Which strain along [11-20] under uniaxial stress gives W3MoSe2S6 (P3m1) a volume per atom of 17.722 Å³, to within 0.030 Å³? Runs with PBE+D3(BJ) in GPAW settle the question. For this task, you pick your runs from -1.5, 0, +1.5 and +3 % and from nothing else.

Run one uses 0 % and returns 17.922 Å³.
So far the result is too high. We know that stretching a crystal usually gives it more volume. This tells us which side to search, and the next run uses -1.5 %, which gives 17.740 Å³.
At -1.5 % the result, 17.740 Å³, lies within the tolerance. This takes two runs in total.